**Dependence of the product of resistivity and mean free path of Sn (I4_1/amd) on pressure**

Target: product of resistivity and mean free path of Sn (I4_1/amd) equal to 8.160 ×10⁻¹⁶ Ω m² (tolerance 0.010 ×10⁻¹⁶ Ω m²). Varied: pressure. Method: LDA, SIESTA 5.4.2. No runs are provided outside the set 0, 1, 2 and 3 GPa.

Run 1: 0 GPa, result 8.213 ×10⁻¹⁶ Ω m². Result of the first run, at an extreme setting: too high. Settings on one side are therefore excluded, and 2 GPa is run next. It gives 8.094 ×10⁻¹⁶ Ω m². The last two runs, joined by a straight line, give an estimate of 0.9 GPa. At 1 GPa, the nearest setting available, the result is 8.160 ×10⁻¹⁶ Ω m². The result matches 8.160 ×10⁻¹⁶ Ω m² within the tolerance. The search ends after three runs.

Each run is given below, in the sequence in which it was carried out.

```
pressure (GPa)  resistivity × mean free path (×10⁻¹⁶ Ω m²)
0                                                    8.213
2                                                    8.094
1                                                    8.160
```